Tuning the lattice parameter b of Hf2Sn2TeS7 (Cm) by pressure

At which pressure does the lattice parameter b of Hf2Sn2TeS7 (Cm) reach 7.26 Å, within 0.01 Å? This is determined by calculations with rev-vdW-DF2 in CP2K 2026.2. Runs are possible only at the following settings: 0, 2, 4 and 6 GPa.

A first run at 0 GPa gives 7.37 Å. The value so far is too high. Since pressure usually shortens the lattice parameters, the next setting was taken on the side this indicates: 2 GPa, which gave 7.26 Å. This is within the tolerance, and the search ends.